For Ba2HfTiO6 (P4/mmm), the task is to tune the biaxial strain in the (001) plane until the maximum zone-centre phonon frequency without LO shift is 675.96 cm⁻¹, within 2.00 cm⁻¹. Each setting is calculated with PET-OMAD-S in UPET. We can run the calculation at -1.5, -0.75, 0, +0.75 and +1.5 %, but not at settings between these values.

A first run at 0 % yields 688.92 cm⁻¹. Too high, and with one run we do not know in which direction to change the setting. The second run, at +0.75 %, gives 700.21 cm⁻¹. Drawing a straight line through the last two results puts the target at roughly -0.86 %. The next run was therefore at -0.75 %, the nearest available setting, and gives 677.25 cm⁻¹. That meets the target of 675.96 cm⁻¹ within the tolerance, which ends the search after three runs.